### Selection of a crystal with a target mean nearest-neighbour distance from crystals of two elements

The question addressed here is which of 12 crystals of two elements has a mean nearest-neighbour distance of 2.17 Å, within 0.03 Å. The mean nearest-neighbour distance is calculated with PET-OMat-S in UPET, one candidate at a time. The table below lists the candidates together with their mean atomic masses, which are already known.

```
candidate   structure  mean atomic mass (u)
TiPd        CsCl type                  77.1
Nb3Al            Immm                  76.4
FeTe        NiAs type                  91.7
NbC         rock salt                  52.5
InAg3      Cu3Au type                 109.6
Co2Rh       CdI2 type                  73.6
TaSi         P6_3/mmc                 104.5
Al3Pt            Cmmm                  69.0
LuH2         fluorite                  59.0
SiC7            P-43m                  14.0
ZrRu2        P6_3/mmc                  97.8
ZrSi2            Fddd                  49.1
```

Among crystals of two elements, a higher mean atomic mass has mostly gone with a larger mean nearest-neighbour distance in earlier results, and the search makes use of this.

1. For ZrRu2, the first candidate, the calculated mean nearest-neighbour distance is 2.70 Å.
2. As the value exceeds the target, the next candidate is chosen with a lower mean atomic mass. This is LuH2 (59.0 u), which yields 2.17 Å.

The result matches the target of 2.17 Å, so this is the crystal that was looked for.